Question: at which pressure does the volume per atom of Mg5PbSe3S3 (Cm) reach 25.58 Å³, within 0.30 Å³? We answer it with calculations using SevenNet-0 in SevenNet. The available settings are 0, 2, 4 and 8 GPa. There are no runs at any other setting.

The first run is at 0 GPa and gives 26.82 Å³. Current value: too high. The physics says that pressure lowers the volume per atom, so the next setting is 4 GPa, and it yields 24.66 Å³. A straight line through the last two runs reaches the target at about 2.3 GPa. The nearest available setting is 2 GPa, which gives 25.64 Å³. That is within the tolerance, so the search stops here.